Calculations with rVV10 in the unnamed code are used to find the pressure at which H2C3S2 (P2_1/c) has a maximum zone-centre phonon frequency without LO shift of 3155 cm⁻¹. A deviation of up to 3 cm⁻¹ is accepted. A run can be set up at 0, 2, 4, 6 and 8 GPa, but not at any other setting.

The search starts at 0 GPa. The result is 3140 cm⁻¹. The first run used a setting at one end of the range, and its result was too low. Only settings on one side of it remain. The next run uses 2 GPa and gives 3155 cm⁻¹. The target is met at 2 GPa, where the value is 3155 cm⁻¹. The search needed two runs.